The lattice parameter a of AlP (R-3m) as a function of the share of P replaced by As

The question is at which share of P replaced by As the lattice parameter a of AlP (R-3m) reaches 6.8364 Å, to within 0.0100 Å. Calculations with CP2K 2026.2 at the LDA level are used to answer it. Calculations are, however, available only at 0, 25, 50, 75 and 100 %, so the answer must be drawn from these settings alone.

The first run, at 0 %, gives 6.6186 Å. At the extreme setting tried first, the value came out too low. This leaves only the settings on one side of it, and of these 50 % is the next to be tried, yielding 6.7643 Å. Taking the last two results to lie on a straight line gives an estimate of about 75 %, and the run is made at the nearest available setting, 75 %. It gives 6.8333 Å. The result lies within the tolerance, so no further runs are needed.

All the runs discussed in this section are collected below, in order of execution.

```
share replaced (%)   a (Å)
0                   6.6186
50                  6.7643
75                  6.8333
```